# Identifying, among films with (111) faces, a crystal with a given surface energy

To find which of 12 films with (111) faces reaches a surface energy of 0.6 J/m² to within 0.1 J/m², candidates were calculated in turn using CHGNet 0.3.0 as implemented in the chgnet package. Values of the mean nearest-neighbour distance from earlier calculations are available for all candidates and are given in the table.

```
candidate   crystal structure    film  mean nearest-neighbour distance (Å)
K2S(111)         antifluorite  12.9 Å                                 3.24
VPt3(111)          Cu3Au type   4.5 Å                                 2.57
Ni(111)                   fcc  10.0 Å                                 2.46
Pd3Sn(111)         Cu3Au type   6.9 Å                                 2.81
Sn(111)                   fcc   8.2 Å                                 3.30
W(111)                    bcc  12.9 Å                                 2.67
MgTe2(111)               Pa-3   4.1 Å                                 2.75
ScPt3(111)         Cu3Au type   6.9 Å                                 2.79
Mo(111)                   bcc   4.6 Å                                 2.52
Cu2O(111)               Pn-3m   7.5 Å                                 1.83
Ni3Sn(111)         Cu3Au type   6.4 Å                                 2.55
FeNi3(111)         Cu3Au type   4.0 Å                                 2.47
```

Earlier results for films with (111) faces show that those with a larger mean nearest-neighbour distance mostly have a lower surface energy, and this trend guided the choice.

The search begins with W(111), which gives 3.0 J/m². The result lies above the target, and the search moves to a larger mean nearest-neighbour distance. For Sn(111) (3.30 Å) the calculation yields 0.2 J/m². A linear estimate from the two latest results places the target near a mean nearest-neighbour distance of 3.21 Å. The nearest remaining crystal is K2S(111) (3.24 Å), which yields 0.1 J/m². The result for K2S(111) moved away from the target, contrary to the rule of thumb, which shows that the mean nearest-neighbour distance is not the only factor. As the value is below the target, Pd3Sn(111) is chosen next for its smaller mean nearest-neighbour distance of 2.81 Å, and it gives 0.6 J/m². Pd3Sn(111), at 0.6 J/m², fulfils the requirement, completing the search after four runs.